Task: among 11 crystals of space group Cmcm, find one whose formation energy is −1.032 eV/atom, within 0.070 eV/atom. The formation energy comes from PBEsol calculations in the unnamed plane-wave code, done one at a time. The table below gives the mean nearest-neighbour distance of every candidate, taken from earlier calculations.

\begin{tabular}{lr}
\hline
candidate & mean nearest-neighbour distance (Å) \\
\hline
Ta2WGe3 & 2.551 \\
MgSnO3 & 2.066 \\
ThFe2SiC & 2.073 \\
SrCuSO & 2.136 \\
MgZn3Ag2 & 2.608 \\
FeCo3Ge & 2.389 \\
SrPtS2O & 2.374 \\
MnSeO4 & 1.729 \\
ScZnCu & 2.590 \\
Ta3Mo & 2.785 \\
CaIrO3 & 2.061 \\
\hline
\end{tabular}

For crystals of space group Cmcm, earlier results show that the formation energy is mostly higher where the mean nearest-neighbour distance is larger. This helps in choosing which candidate to try.

For a start, Ta3Mo is taken. Its formation energy is −0.079 eV/atom. Since the value is too high, SrPtS2O is chosen next for its smaller mean nearest-neighbour distance, 2.374 Å. It gives −1.069 eV/atom. That settles it: this is the crystal that was looked for.